Using HSE06@PBE in GPAW, I calculate the ionisation energy of 14 films with (110) faces one at a time until one reaches 8.2 eV within 0.1 eV. The geometries come from a prior relaxation carried out with LDA. From earlier calculations I already have the band gap for every candidate:

| candidate | crystal structure | film | band gap (eV) |
|---|---|---|---|
| AlN(110) | zinc blende | 4.6 Å | 2.90 |
| SrF2(110) | fluorite | 10.0 Å | 7.48 |
| In3AsP2(110) | – | 12 Å, As at the surface | 1.64 |
| MgO(110) | zinc blende | 9.6 Å | 4.61 |
| AgInTe2(110) | I-42d | 9.0 Å | 1.80 |
| In2Si2O7(110) | C2/m | 10.3 Å | 4.37 |
| CaF2(110) | fluorite | 9.4 Å | 7.63 |
| SrO(110) | rock salt | 7.2 Å | 3.18 |
| ZnSnP2(110) | I-42d | 7.9 Å | 1.29 |
| RbBr(110) | CsCl type | 16.8 Å | 4.98 |
| InP(110) | – | 12 Å, P at the surface | 1.79 |
| GaN(110) | – | 8 Å, Ga at the surface | 2.87 |
| ZrHfO4(110) | I4_1/a | 5.3 Å | 4.70 |
| NbBO4(110) | I4_1/amd | 6.5 Å | 4.84 |

I choose the next candidate using a trend seen earlier for films with (110) faces: where the band gap is larger, the ionisation energy is mostly higher as well.

1. For MgO(110), the first candidate, the ionisation energy comes out as 6.9 eV.
2. Since this falls short, the next candidate should have a larger band gap. I choose SrF2(110), at 7.48 eV, and get 8.2 eV.

With this crystal the search is complete after two runs.